In search of the right pressure: the band gap of Si (diamond)

Calculations with SCC-DFTB, performed in DFTB+ 25.1, are used to locate the pressure at which Si (diamond) has a band gap of 1.43 eV, within 0.03 eV. Calculations are available only at the following settings: 0, 1.5, 3, 4.5 and 6 GPa.

At 3 GPa, the starting point, the calculation returns 1.59 eV. Too high, then, though one run cannot tell which way to adjust. A second run at 0 GPa produces 1.27 eV. A linear estimate from the two most recent results points to roughly 1.5 GPa. The closest setting that can be used is 1.5 GPa, and it yields 1.43 eV. That is close enough to the target of 1.43 eV, so the search stops after three runs.